Among 12 crystals that contain aluminium, we look for one with a minimum direct gap of 1.03 eV ± 0.20 eV. Candidates are calculated one by one with LDA in SIESTA 5.4.2. Relaxation of the structures was done first, with PBEsol.

Known beforehand is the mean atomic mass of every candidate:

| candidate | mean atomic mass (u) |
|---|---|
| AlBN2 (P-4m2) | 16 |
| ScAl3O6 (R3) | 22 |
| AlInP2 (P3m1) | 51 |
| Al2O3 (R-3) | 20 |
| GaAlN2 (Cm) | 31 |
| Ga3AlN4 (R-3m) | 37 |
| InAlN2 (P3m1) | 42 |
| Al5GaN6 (P31m) | 24 |
| InAlN2 (R-3m) | 42 |
| Al3Ga2P5 (Imm2) | 38 |
| AlGaIn2S6 (P-6m2) | 52 |
| AlGa5N6 (R3) | 38 |

In earlier results for crystals that contain aluminium, mean atomic masses and minimum direct gaps mostly move in opposite directions. A higher mean atomic mass thus suggests a smaller minimum direct gap. Starting with GaAlN2, the calculation gives 3.09 eV. Too high, so next a crystal with a higher mean atomic mass: InAlN2 (P3m1), at 42 u. It gives 1.09 eV. With this result the target 1.03 eV is met, and this crystal is the answer.